The target was an in-plane stress of -6.23 GPa for Ti2TaNbSi4 (Pmmm), with a tolerance of 0.60 GPa, and the setting to find was the biaxial strain in the (010) plane. All runs used PBE in SIESTA 5.4.2. The set of settings open to calculation was -1.6, -0.8, +0.8 and +1.6 %, and nothing else.

My first run was at +1.6 %. It gave 5.01 GPa. With the result too high, I used the fact that more stretching needs more tensile stress to pick the side of the next step. +0.8 % gave 2.72 GPa. From a linear estimate based on the last two runs, the target lay at about -2.33 %. I used -1.6 %, the nearest setting available, and got -6.10 GPa. With that run inside the tolerance, the search was complete after three runs.